# A worked example: screening crystals that contain gallium by Fermi velocity

Here we search among 13 crystals that contain gallium for a Fermi velocity of 4.7 ×10⁵ m/s. A result within 0.3 ×10⁵ m/s counts as a match. We calculate the candidates one after another with PBE+D3(BJ) in GPAW. For each candidate, the mean nearest-neighbour distance is already known from earlier calculations. The table that follows lists them.

| candidate | structure | mean nearest-neighbour distance (Å) |
|---|---|---|
| GaInAsN | Pmm2 | 2.197 |
| GaAuSe2 | P3m1 | 2.617 |
| GaSe | zinc blende | 2.642 |
| GaCuS2 | P4/mmm | 2.469 |
| GaTe | rock salt | 2.903 |
| GaP | WC type | 2.586 |
| Ga2BiSb | P4mm | 2.868 |
| GaAs | rock salt | 2.663 |
| LuGaIn2 | P4/mmm | 3.088 |
| GaSe | NiAs type | 2.741 |
| GaBiAsP | Pmm2 | 2.516 |
| GaN | WC type | 2.172 |
| Al2Ga | CdI2 type | 2.831 |

Earlier calculations on crystals that contain gallium show a trend that guides our choice: crystals of this kind with a larger mean nearest-neighbour distance mostly have a higher Fermi velocity.

Our first choice is GaTe, and the calculation gives 12.0 ×10⁵ m/s.

The result is above the target. Moving to a smaller mean nearest-neighbour distance leads to GaCuS2, whose mean nearest-neighbour distance is 2.469 Å. The calculation gives 7.0 ×10⁵ m/s.

From a straight line through the two most recent results, we aim for a mean nearest-neighbour distance of about 2.269 Å. The nearest candidate left is GaInAsN, at 2.197 Å, and the calculation gives 4.6 ×10⁵ m/s.

We can stop here: this crystal meets the target of 4.7 ×10⁵ m/s.